Among 13 crystals of space group P4/nmm, we look for a band gap of 3.9 eV, within 0.2 eV. Calculations with PBEsol+D3(BJ) in GPAW handle one candidate at a time. A separate method, PBE+D3(BJ), was used to relax the structures first. Before any calculation, the mean atomic mass of every candidate is at hand:

\begin{tabular}{lr}
\hline
candidate & mean atomic mass (u) \\
\hline
Sb2Te & 123.71 \\
CaBiS2F & 66.44 \\
BiClO & 86.81 \\
SnO & 67.35 \\
CuSe & 71.26 \\
Bi2Te & 181.85 \\
BaSnF4 & 55.34 \\
LiHO & 7.98 \\
CuSnO2 & 53.56 \\
Sb2Se & 107.50 \\
CdSnO2 & 65.78 \\
CaHBr & 40.33 \\
ZnSnO2 & 54.02 \\
\hline
\end{tabular}

In earlier results for crystals of space group P4/nmm, those with a higher mean atomic mass mostly had a smaller band gap. This rule shapes which candidate comes next.

We start with CuSnO2. The calculation gives 0.0 eV.

The result is too low. The next pick is LiHO, with a lower mean atomic mass of 7.98 u. It returns 4.3 eV.

This is above the target. A candidate with a higher mean atomic mass should help, and CaHBr has one, at 40.33 u. Its result is 3.8 eV.

That result is close enough to the target of 3.9 eV. The search ends with this crystal.